**Finding the biaxial strain in the (010) plane that gives Ti4NbN5 (C2/m) a chosen mean nearest-neighbour distance**

At which biaxial strain in the (010) plane does the mean nearest-neighbour distance of Ti4NbN5 (C2/m) reach 2.1210 Å, within 0.0010 Å? Calculations with SevenNet-l3i5 in SevenNet answer this. Calculations are available only at -1, 0, +1 and +2 %.

Starting at +2 %, the value is 2.1313 Å.

So far the result is too high, and stretching a crystal usually moves its atoms apart. The search therefore continues with +1 %, giving 2.1294 Å.

Since the last step fell short, the search moves on to −1 %, which gives 2.1074 Å.

Through the last two results, a straight line meets the target at about +0.2 %, so the next run is at 0 %. It gives 2.1207 Å.

This is within the tolerance, so the search ends after four runs.